## Search for the share of S replaced by Se at which ZnS (zinc blende) reaches a given band gap

For ZnS (zinc blende), the share of S replaced by Se is varied until the band gap comes to 2.12 eV within 0.04 eV. Runs use VASP 6.6.1 with PBEsol. Only the settings 0, 25, 50, 75 and 100 % are available for runs.

Run 1 at 50 %: 1.55 eV.
The result lies below the target, and a single run gives no direction. The run at 25 % gives 1.79 eV.
The last step went the right way but not far enough, so the next run is at 0 %, further on. It gives 2.09 eV.
This is within the tolerance, so the search ends.